## Locating a crystal with a chosen formation energy among crystals of space group P3m1 that contain iodine

We look for a crystal among 11 crystals of space group P3m1 that contain iodine whose formation energy is -0.364 eV/atom, to within 0.040 eV/atom. Each candidate is calculated separately with PET-OMat-S+D3(BJ), using UPET.

For each candidate, the mean nearest-neighbour distance is known from previous calculations, as listed here.

| candidate | mean nearest-neighbour distance (Å) |
|---|---|
| CdPbI4 | 3.121 |
| Ca2BiI | 3.113 |
| PbI2 | 3.238 |
| Ca2SbI | 3.074 |
| HgPbI4 | 3.137 |
| ZnPbI4 | 3.044 |
| LuCuBiI | 2.700 |
| AgAuI2 | 2.862 |
| Be2AsI | 2.249 |
| Zn2PI | 2.406 |
| Be2BiI | 2.469 |

Previous results for crystals of space group P3m1 that contain iodine suggest a rule we can use here: a larger mean nearest-neighbour distance mostly comes with a lower formation energy. We pick candidates accordingly.

The first candidate is Ca2SbI. Its formation energy comes out as -1.325 eV/atom. The value falls short of the target. A candidate with a smaller mean nearest-neighbour distance is Zn2PI (2.406 Å), and its result is -0.341 eV/atom. The calculation for Zn2PI gives -0.341 eV/atom, which meets the target of -0.364 eV/atom. In total, two runs were needed.